Tuning the strain normal to the plane of VMo3S8 (P-6m2) by biaxial strain in the (0001) plane

We seek the biaxial strain in the (0001) plane for which the strain normal to the plane of VMo3S8 (P-6m2) equals -0.3 % within 0.1 %. The calculations are done with rev-vdW-DF2 using VASP 6.6.1. Runs were possible only at the settings -1.5, -0.75, +0.75 and +1.5 %.

We begin at -0.75 %. The result is 0.3 %.

The value obtained so far is too high. Since a crystal that is stretched in a plane usually gets thinner across it, the search moves to +1.5 %. This run gives -0.6 %.

By a linear estimate, the target lies at roughly +0.75 %. The run is made at +0.75 %, the nearest available setting. It returns -0.3 %.

The result is within the tolerance. No further runs are needed.